Finding the strain along [100] under uniaxial stress that gives Al3As2P (I-4m2) a target band gap

The band gap of Al3As2P (I-4m2) should come to 2.082 eV, within 0.010 eV. Runs with HSE06@PBE in GPAW search for the strain along [100] under uniaxial stress that gives it. Before these calculations, the crystal structures had been relaxed with PBE. We can run at -2.25, -1.5, -0.75 and 0 % only.

At 0 %, the first run gives 2.150 eV. Because the first run already sits at the end of the available range and its result is too high, the search continues on the one remaining side with -1.5 %, which yields 2.019 eV. From the last two runs, a straight line points to about -0.78 %. Running at the nearest setting, -0.75 %, gives 2.086 eV. With this result inside the tolerance, the search is complete.